### Candidate search for a given surface energy among films that contain indium

Which of 9 films that contain indium has a surface energy of 0.47 J/m², within 0.02 J/m²? The surface energy is calculated with PET-OMat-S in UPET 0.3.1 for one candidate at a time.

Mean nearest-neighbour distance from earlier calculations, by candidate:

```
candidate        crystal structure    film  mean nearest-neighbour distance (Å)
In2Ni3Sb2(001)                C2/m  15.4 Å                               2.5867
AlIn2SbP2(010)                Imm2   6.3 Å                               2.5548
Ga2InSb3(11-20)               P3m1   8.8 Å                               2.7137
Al3In(100)                  I4/mmm   4.2 Å                               2.9185
In5SbP4(100)                 I-4m2   6.4 Å                               2.6029
InAgO2(11-20)                 R-3m   9.9 Å                               2.0991
InTe(101)                   I4/mcm   8.3 Å                               2.8992
In2WMoAs2(100)                C2/m   4.7 Å                               2.7591
GaIn3N4(010)                    Cm   8.7 Å                               2.0376
```

For films that contain indium, earlier results indicate that surface energies mostly fall as mean nearest-neighbour distances rise. Candidates are chosen accordingly. First candidate: InTe(101). Its surface energy is 0.29 J/m². The value is too low. Ga2InSb3(11-20), with a smaller mean nearest-neighbour distance of 2.7137 Å, comes next and gives 0.38 J/m². By a linear estimate from the last two results, the target lies at about 2.5282 Å in mean nearest-neighbour distance. Next is AlIn2SbP2(010) (2.5548 Å): 0.58 J/m². A straight line through the last two results puts the target at a mean nearest-neighbour distance of about 2.6422 Å. Nearest among those left: In5SbP4(100) (2.6029 Å), giving 0.53 J/m². In total, four runs were made. The wanted mean nearest-neighbour distance was expected between 2.6029 Å and 2.7137 Å, judging by the results and the rule that directed the search. The untried candidates all lie outside this range. The closest result belongs to In5SbP4(100): 0.53 J/m².